Finding a crystal with a given formation energy among crystals of three elements

There are 12 crystals of three elements to choose from. The aim is a formation energy of −1.90 eV/atom, within 0.08 eV/atom. Candidates are calculated one after the other with PBE+U in VASP 6.6.1. The following table gives one known value per candidate, the mean atomic mass.

| candidate | mean atomic mass (u) |
|---|---|
| GdPdSi3 (P2/m) | 70 |
| Sr5V5O14 (P-3m1) | 38 |
| Mn6O11F (Amm2) | 29 |
| Cs3CrO3 (P2_13) | 71 |
| Cr2CdO5 (Cmcm) | 37 |
| MgMn4O5 (P3m1) | 32 |
| Mn2Pb3O7 (I4/mmm) | 70 |
| Gd4MgCo (F-43m) | 119 |
| SrCo3O4 (P1) | 41 |
| CaNi2O3 (Immm) | 34 |
| Li5EuIn (Pnma) | 43 |
| V3GeO8 (C2) | 29 |

We use a rule from earlier results for crystals of three elements. In these crystals, the formation energy mostly rises with the mean atomic mass. So a higher mean atomic mass points to a higher formation energy.

The first candidate is GdPdSi3. Its formation energy comes out at −0.63 eV/atom. The result is too high. The search moves to a lower mean atomic mass. The next candidate is Mn6O11F, at 29 u. It yields −1.86 eV/atom. This value is close enough to −1.90 eV/atom. The search is complete after two runs.